Using VASP 6.6.1 with PBEsol, I looked for the strain along [010] under uniaxial stress at which the density of SiGeN2O (P2_1) came to 3.697 g/cm³, allowing a deviation of 0.006 g/cm³. The set of settings open to calculation was -2, -1, 0, +1 and +2 %, and nothing else.

At 0 %, the first result was 3.726 g/cm³. The result so far was too high, and stretching a crystal usually lowers its density. That pointed to +1 % as the next setting, which gave 3.701 g/cm³. That was within the tolerance of the target, so the search stopped there.